# Locating a wanted net spin moment per atom among crystals of four elements

Which of the 16 crystals of four elements reaches a net spin moment per atom of 0.62 μB, within 0.06 μB, follows from calculations with r2SCAN in the unnamed plane-wave code, run for one candidate at a time. The crystal structures come from an earlier relaxation with a different method, PBE.

Earlier calculations give the density of states near the Fermi level of each candidate, as the following table lists.

| candidate | structure | DOS within 0.2 eV of the Fermi level (states/eV per atom) |
|---|---|---|
| SrRu2PbO6 | P4mm | 0.3 |
| CrAlCuSb | P2_1 | 0.5 |
| HfCdCu2O4 | P-3m1 | 0.4 |
| TiRu2BiO6 | R3 | 0.5 |
| La2AlRuO6 | I4/m | 0.4 |
| Sr2HfRuO6 | C2/m | 0.3 |
| FeCoNiPd | P4mm | 0.8 |
| MnCrAlSb | P2_1 | 0.6 |
| RuSnPb2O6 | P4/mmm | 0.2 |
| SrCaVO4 | I4mm | 0.3 |
| ScTaFeCo | P4mm | 0.5 |
| Sr2RuSnO6 | P4/mmm | 0.2 |
| MnFeCo2Ni4 | Pmm2 | 0.7 |
| FeAgSnSb | Pmn2_1 | 0.5 |
| Ba2VBiO6 | P4/mmm | 0.2 |
| CrCd2FePt2 | R3m | 0.6 |

The search relies on a trend from earlier results for crystals of four elements: where the density of states near the Fermi level is higher, the net spin moment per atom is mostly larger as well.

Starting with Sr2RuSnO6, the search obtains 0.20 μB. The value is too low, so SrRu2PbO6, with a higher density of states near the Fermi level of 0.3 states/eV per atom, comes next and gives 0.42 μB. The result falls short of the target. The search moves to a higher density of states near the Fermi level and takes HfCdCu2O4 (0.4 states/eV per atom), which gives 0.01 μB. HfCdCu2O4 moves the result away from the target, which shows that the density of states near the Fermi level alone does not decide the outcome. Since the value lies below the target, the search picks MnCrAlSb, whose density of states near the Fermi level of 0.6 states/eV per atom is higher. It gives 1.26 μB. The value is too high, so CrAlCuSb, with a lower density of states near the Fermi level of 0.5 states/eV per atom, comes next and gives 0.68 μB. The crystal therefore fits the target, which ends the search.